At which pressure does the lattice parameter a of VNi2 (Immm) come to 2.515 Å, within 0.001 Å? We answer this with PBE calculations in VASP. Only the settings 0, 1.5, 3 and 4.5 GPa are available for runs.

Starting at 0 GPa gives 2.536 Å. The value so far is too high. Since pressure usually shortens the lattice parameters, the next run used 3 GPa, which gave 2.522 Å. A linear estimate from the last two runs puts the target near 4.5 GPa. We run at 4.5 GPa, the closest available setting, and get 2.515 Å. This is close enough to the target, and the search ends after three runs.

Each run from this report appears below in the sequence in which it was made.

| pressure (GPa) | a (Å) |
|---|---|
| 0 | 2.536 |
| 3 | 2.522 |
| 4.5 | 2.515 |